This section traces a search for the pressure at which the change in volume per atom of MnI2 (CdI2 type) equals -14.25 %, within 0.70 %, based on rev-vdW-DF2 calculations performed in VASP. It should be kept in mind that the calculations were restricted to 2, 4, 6 and 8 GPa.

We begin at 6 GPa, where the calculation yields -16.05 %. That falls short of the target. To learn which way the value moves, a second run is made at 8 GPa, yielding -18.96 %. A straight line through the last two runs reaches the target at about 4.8 GPa. The nearest available setting is 4 GPa, which gives -12.47 %. No available setting meets the target of -14.25 % within the tolerance. The results for the neighbouring settings 4 GPa and 6 GPa bracket it, but both miss. Of the two, 4 GPa comes closest, giving -12.47 %, and linear interpolation places the target at roughly 5.0 GPa.